Using GPAW 26.7.0 with PBE, we search for the pressure at which the lattice parameter a of TiCu (P4/nmm) equals 3.1079 Å to within 0.0020 Å. Only the following settings can be computed: 0, 1.5, 3 and 6 GPa.

The first run, at 0 GPa, gives 3.1268 Å.

We know that pressure usually shortens the lattice parameters. With the current value too high, this points to 3 GPa as the next setting, and the run there gives 3.1033 Å.

Since the target falls between the values at 0 GPa and 3 GPa, the next run is at 1.5 GPa, between these two settings. We obtain 3.1147 Å.

No available setting meets the target of 3.1079 Å. It lies between the results for the neighbouring settings 1.5 GPa and 3 GPa, yet both miss it by more than the tolerance. The best we can offer is 3 GPa, which gives 3.1033 Å, and a linear interpolation puts the target at roughly 2.4 GPa.